At what biaxial strain in the (001) plane does the volume per atom of Ge2SnN4 (Imma) reach 11.286 Å³, to within 0.030 Å³? We answer this with PBEsol calculations in the unnamed plane-wave code. Calculations are available only at -2, -1, 0, +1 and +2 %, so the answer has to be one of these settings.

The search opens with a run at 0 %, which gives 11.044 Å³.

Because stretching a crystal usually gives it more volume and the current value is too low, the search moves to +1 %. The result there is 11.172 Å³.

A linear estimate based on the last two results gives about +1.9 %. The closest setting available is +2 %, and there the result is 11.299 Å³.

That is close enough to 11.286 Å³, and the search stops after three runs.